Which of 10 single layers has an electron affinity of 2.88 eV, within 0.10 eV, is settled here by calculating the candidates one after another with PBEsol+SOC in GPAW. The crystal structures had been relaxed beforehand with PBEsol. From earlier calculations, the band gap is available for every candidate. These values appear in the table that follows.

\begin{tabular}{lr}
\hline
candidate & band gap (eV) \\
\hline
AlBAs2 & 1.437 \\
AlBSb2 & 0.668 \\
AlGaPBr & 0.422 \\
HfSnS4 & 0.185 \\
Ti2SeS3 & 0.322 \\
ZrF2 & 1.545 \\
Al2PBr & 0.451 \\
AlBP2 & 1.630 \\
Zr3Cl4F2 & 1.102 \\
Zr3ClF5 & 1.398 \\
\hline
\end{tabular}

Among single layers, a larger band gap has mostly gone with a smaller electron affinity in earlier results, and the choice of candidates follows this.

1. With Zr3ClF5 as the first candidate, the result is 2.76 eV.
2. The result is too low, so the next candidate should have a smaller band gap: Zr3Cl4F2, at 1.102 eV, which gives 2.93 eV.

Since the result is close enough to the target of 2.88 eV, this is the crystal sought, found after two runs.